Finding the share of Ba replaced by Sr that gives BaSi2 (P4_332) a chosen density

Suppose we want the density of BaSi2 (P4_332) to be 3.91 g/cm³, within 0.04 g/cm³. At which share of Ba replaced by Sr does this happen? We find out through calculations with PBE, run in the unnamed code. Only 0, 25, 50, 75 and 100 % are available as settings for the runs, and any answer must be chosen from among them.

The first run is made at 25 % and gives a value of 4.00 g/cm³.

The value is above the target. Since one run does not show the direction, we try 0 % next and get 4.18 g/cm³.

The step went the wrong way. A run at 50 %, on the opposite side, gives 3.80 g/cm³.

No setting hits the target 3.91 g/cm³ within the tolerance. It lies between the results for 25 % and 50 %, two neighbouring settings, and 25 % is the nearer of them, with 4.00 g/cm³. A straight line between those two results would meet the target at about 36 %.